At which biaxial strain in the (001) plane does Zn2GaPN4 (I-4) have a mean nearest-neighbour distance of 1.793 Å, within 0.001 Å? To find out, we run PBEsol calculations in the unnamed plane-wave code at several settings. Here the available settings are 0, +1, +2 and +3 %, and results exist for no others.

The first run, at 0 %, gives 1.787 Å.

As the value we have is too low, we use the fact that stretching a crystal usually moves its atoms apart to decide where to go next. This points to +2 %, for which the calculation gives 1.796 Å.

A straight line through the last two runs reaches the target at about +1.3 %. The nearest available setting is +1 %, which gives 1.791 Å.

The target of 1.793 Å lies between the results for +1 % and +2 %, which are neighbouring settings, yet neither result is within the tolerance. The closer of the two is +1 %, with 1.791 Å, and a straight line between the two results reaches the target at about +1.4 %.

For reference, all of these runs are collected in the following table in the order they were made.

```
strain (%),mean nearest-neighbour distance (Å)
0,1.787
2,1.796
1,1.791
```